Task: find, among 11 point defects in crystals that contain rhenium, a crystal whose defect formation energy is 1.49 eV (tolerance 0.20 eV). Method: r2SCAN, program: VASP 6.6.1, one candidate per run. The table gives the maximum shift of a host atom of the candidates, taken from earlier calculations.

| candidate | crystal structure | defect | max. shift of a host atom (Å) |
|---|---|---|---|
| RuReB4 | P-6m2 | C interstitial, cell of 25 atoms | 0.9 |
| ReTeS | F-43m | H interstitial, cell of 25 atoms | 0.1 |
| TaReTe2S2 | Imm2 | S vacancy (next to 2 Re and 1 Ta), cell of 23 atoms | 0.2 |
| ReB2 | P6_3/mmc | B-on-Re antisite, cell of 54 atoms | 0.1 |
| ReSeS | F-43m | Re vacancy, cell of 23 atoms | 0.2 |
| IrRe3 | I4/mmm | Ir vacancy, cell of 31 atoms | 0.1 |
| ReWO6 | Cmmm | O vacancy (site 2 of 6), cell of 23 atoms | 0.4 |
| Hf9Re4O3 | P6_3/mmc | Hf-on-Re antisite (next to 6 Hf and 6 Re), cell of 32 atoms | 0.0 |
| ReMoTe2S2 | Imm2 | Te-on-S antisite (next to 2 Mo and 1 Re), cell of 24 atoms | 0.1 |
| AgReO4 | I4_1/a | O vacancy, cell of 23 atoms | 1.4 |
| ReO3 | ReO3 type | O vacancy, cell of 31 atoms | 0.1 |

Earlier results for point defects in crystals that contain rhenium show that those with a larger maximum shift of a host atom mostly have a higher defect formation energy. This guides the choice of the next candidate.

1. For the C interstitial in RuReB4, the first candidate, the calculated defect formation energy is 5.45 eV.
2. The value is above the target. The next candidate, the H interstitial in ReTeS, has a smaller maximum shift of a host atom of 0.1 Å and yields 1.53 eV.

This crystal meets the target 1.49 eV within the tolerance, so it is the one sought. The search ends after two runs.